**K6ZnCdH10 (I-42m): density as a function of biaxial strain in the (001) plane**

The question is at which biaxial strain in the (001) plane the density of K6ZnCdH10 (I-42m) reaches 2.170 g/cm³, within 0.006 g/cm³. Calculations with PBEsol in VASP 6.6.1 answer it. Runs are available only at the following settings: -2, -1, 0, +1 and +2 %.

Starting at 0 % gives a value of 2.225 g/cm³. The value so far is too high. It is known that stretching a crystal usually lowers its density. The next setting is chosen on the side this points to. That setting is +2 %. It gives 2.167 g/cm³.

The tolerance is met. The search is complete after two runs. Interpolating between the runs gives about +1.90 % for exactly 2.170 g/cm³.